The goal here is to find, among 15 crystals of space group P2_1, one with a transverse speed of sound of 2.89 km/s, within 0.10 km/s. Candidates were calculated one after another with PET-OMat-S in UPET 0.3.1. The mean nearest-neighbour distance of each candidate is known from earlier calculations and listed below.

```
candidate   mean nearest-neighbour distance (Å)
Pd2Sb2PCl                                 2.539
NiRuGe2                                   2.450
AlGaInN3                                  1.960
Ru2SiGe                                   2.419
WTeO6                                     1.921
Al2NiPt                                   2.476
CoRuSi2                                   2.331
Mg2SiGeN4                                 1.864
PdPtSiGe                                  2.491
Al4AgAu2Pt                                2.576
Pt4Si3Ge                                  2.421
IrRuSiGe                                  2.402
ZnTl2Cl4                                  2.556
SiSn                                      2.571
Ba2SnPbS4                                 2.804
```

Among crystals of space group P2_1, a larger mean nearest-neighbour distance has mostly gone with a lower transverse speed of sound in earlier results, and the search uses this. Starting with AlGaInN3, the calculated transverse speed of sound is 4.06 km/s. Since the value is too high, the next candidate should have a larger mean nearest-neighbour distance. That is CoRuSi2, at 2.331 Å, and it yields 3.57 km/s. That is too high, so a crystal with a larger mean nearest-neighbour distance comes next: Al2NiPt, with a mean nearest-neighbour distance of 2.476 Å. It gives 2.88 km/s. That settles it. This crystal is the one looked for, after three runs in total.